### Tuning the lattice parameter a of CaMg2Bi2 (P-3m1) by pressure

The question is at which pressure the lattice parameter a of CaMg2Bi2 (P-3m1) reaches 4.731 Å, within 0.006 Å. We answer it with PBEsol calculations in VASP. Only the settings 0, 1, 2 and 4 GPa can be used here, so any value in between has to be judged from these runs.

The first run, at 1 GPa, gives 4.698 Å.

The current value is too low, and pressure usually shortens the lattice parameters. This points to 0 GPa as the next setting. The run gives 4.733 Å.

That result is close enough to the target, and the search ends.